The aim is to find the pressure at which LiNbO3 (R-3c) has a density of 4.683 g/cm³ (within 0.020 g/cm³), using PBE calculations carried out with CP2K 2026.2. Only the settings 0, 4, 8 and 16 GPa were accessible in the calculations.

Starting at 0 GPa, the calculation yields 4.458 g/cm³. The value obtained so far is too low. Since pressure raises the density, the next run uses 4 GPa, which gives 4.575 g/cm³.

Joining the last two runs by a straight line gives an estimate of about 7.7 GPa, and the closest setting that can be used, 8 GPa, gives 4.687 g/cm³. This meets the target: at 8 GPa the value is 4.687 g/cm³, after three runs in total.